Biaxial strain in the (100) plane required for a given volume per atom in GeSe (Pnma)

The search determines the biaxial strain in the (100) plane at which the volume per atom of GeSe (Pnma) reaches 24.35 Å³ to within 0.07 Å³, using rVV10 calculations in VASP 6.6.1. Results are available solely for -2, -1, 0, +1 and +2 %.

Run one, at 0 %, gives 25.09 Å³. The result is too high, and because stretching a crystal usually gives it more volume, the correction points toward -1 %. The run there gives 24.71 Å³. A linear estimate places the target at about -1.9 %. The run at the nearest setting, -2 %, yields 24.33 Å³. The result matches the target of 24.35 Å³ within the tolerance, so the search ends after three runs.

The runs described above are listed below in the order performed.

```
strain (%),volume per atom (Å³)
0,25.09
-1,24.71
-2,24.33
```